What biaxial strain in the (001) plane brings the density of states near the Fermi level of Ti4Co5Pt (P4/mmm) to 0.982 states/eV per atom, within 0.007 states/eV per atom? This was settled by calculations with PBE, using VASP. The settings at which runs are possible are limited to 0, +1, +2 and +3 %.

The search was started at +2 %, where 1.004 states/eV per atom was obtained. Too high a value was obtained, and one run does not show which way to go. A second run at +1 % gave 0.968 states/eV per atom. No setting was found that meets the tolerance. The target of 0.982 states/eV per atom lies between the results for the neighbouring settings +1 % and +2 %, but neither is close enough. The closest is +1 %, with 0.968 states/eV per atom. A straight line between the two results reaches the target at about +1.4 %.